Finding the share of B replaced by Ga that gives BP (zinc blende) a chosen bulk modulus

What share of B replaced by Ga gives BP (zinc blende) a bulk modulus of 124.9 GPa, within 4.0 GPa? PET-OMAD-S calculations in UPET provide the answer. Calculations are available only at 0, 25, 50, 75 and 100 %.

Starting at 25 %, the value is 135.8 GPa. Too high, but a single run gives no direction. A second run at 75 % gives 96.2 GPa. A linear estimate from the last two runs puts the target near 39 %. The closest available setting is 50 %, which gives 114.6 GPa. The neighbouring settings 25 % and 50 % bracket the target of 124.9 GPa, but neither result lies within the tolerance. The closest is 50 %, with 114.6 GPa. A straight line between the two results reaches the target at about 38 %.